Which of 8 crystals that contain potassium has a band gap of 3.61 eV, within 0.20 eV? The band gap is calculated with HSE06@PBE in GPAW 26.7.0, one candidate at a time. All crystal structures had been relaxed with r2SCAN before these calculations. Known values of mean atomic mass for the candidates are as follows.

| candidate | structure | mean atomic mass (u) |
|---|---|---|
| K4ZnAs2 | C222_1 | 53.1 |
| CsKPtC2 | P2/m | 78.2 |
| RbKCa2F6 | Fm-3m | 31.9 |
| K3LaCl6 | Fm-3m | 46.9 |
| K3SbBr6 | Fm-3m | 71.8 |
| K2CO3 | P6_3/mmc | 23.0 |
| K2NbBiO6 | Fm-3m | 47.6 |
| K2HgO2 | I4/mmm | 62.2 |

The choice is guided by earlier results for crystals that contain potassium: where the mean atomic mass is higher, the band gap is mostly smaller.

First up: K3LaCl6, with a band gap of 5.77 eV. Too high. Turning to a higher mean atomic mass, the next candidate is K3SbBr6 (71.8 u), which gives 3.62 eV. This is the crystal that was looked for. It meets 3.61 eV, and the search needed two runs.